Which of the crystals that contain barium has the wanted density

Which of 16 crystals that contain barium has a density of 6.06 g/cm³, to within 0.10 g/cm³? I answer it with PBE+D3(BJ) in CP2K 2026.2, one candidate after another. Here is the known mean atomic mass of every candidate.

| candidate | structure | mean atomic mass (u) |
|---|---|---|
| Ba2CuSe3 | P-6 | 95.85 |
| BaPb3 | Cu3Au type | 189.73 |
| Ba2ZnBi2 | Ibam | 151.60 |
| BaSrGe2O6 | P4/mmm | 46.62 |
| Ba2SO | R-3m | 80.68 |
| Ba3PN | Pm-3m | 91.39 |
| BaS | rock salt | 84.70 |
| Ba4Cl5F3 | Pm | 65.30 |
| BaClF | P4/nmm | 63.93 |
| BaLi2S2 | P-3m1 | 43.07 |
| BaSnO3 | cubic perovskite | 60.81 |
| BaCaO2 | R-3m | 52.35 |
| Ba8Bi4H2O | I4/mmm | 130.17 |
| Ba3Sr2Bi3 | P-4m2 | 151.77 |
| BaSrIClF2 | Pm | 70.88 |
| Ba3Pb2 | P4_32_12 | 165.28 |

Earlier results for crystals that contain barium show that those with a higher mean atomic mass mostly have a higher density, and I use that to guide the choice.

For Ba3PN, the first candidate, the density comes out at 4.77 g/cm³.

Too low, so I move to a higher mean atomic mass. Ba8Bi4H2O has 130.17 u and comes out at 6.06 g/cm³.

This meets the target 6.06 g/cm³ within the tolerance, and the search ends with this crystal.